The task is to find the biaxial strain in the (010) plane at which Ag2Te (P2_1/c) has a mean nearest-neighbour distance of 2.90 Å, to within 0.01 Å. Calculations with PBE, performed in VASP 6.6.1, provide the answer. Calculations can be carried out only at the following settings: -0.8, 0, +0.8 and +1.6 %.

The first run, at +1.6 %, gives 2.92 Å. Because the current value is too high and stretching a crystal usually moves its atoms apart, the setting is moved accordingly. The run at 0 % gives 2.88 Å. The last two runs suggest, by a linear estimate, a setting of about +0.80 %. The closest one available is +0.8 %, and it yields 2.90 Å. Since this is within the tolerance, the search is complete.